The maximum zone-centre phonon frequency without LO shift of MgSnN2 (R3m) should come to 628 cm⁻¹, give or take 1 cm⁻¹. We vary the strain along [0001] under uniaxial stress and compute the maximum zone-centre phonon frequency without LO shift with PBE in SIESTA 5.4.2. The available settings are 0, +1, +2 and +3 %. No other settings can be run.

The first run, at 0 %, gives 634 cm⁻¹. After a first run at the end of the range that came out too high, only one direction is left. +2 % gives 624 cm⁻¹. The linear estimate is about +1.2 %. We use +1 %, the nearest setting, and obtain 628 cm⁻¹. This lies within the tolerance of the target. The search took three runs.